**Search over strain along [0001] under uniaxial stress for a chosen band gap of SiC (wurtzite)**

Search over strain along [0001] under uniaxial stress for SiC (wurtzite): the band gap should come to 2.18 eV within 0.01 eV. Calculations: PBEsol, ABINIT. Structures were relaxed beforehand with PBE. The available settings are -1, -0.5, 0, +0.5 and +1 %, and no runs can be made at other values.

Run 1 at −1 % yields 2.22 eV.

The first run used a setting at one end of the available range, and its value came out too high. Only settings on one side remain, so the next run uses −0.5 %. It gives 2.18 eV. This is within the tolerance, so the search ends.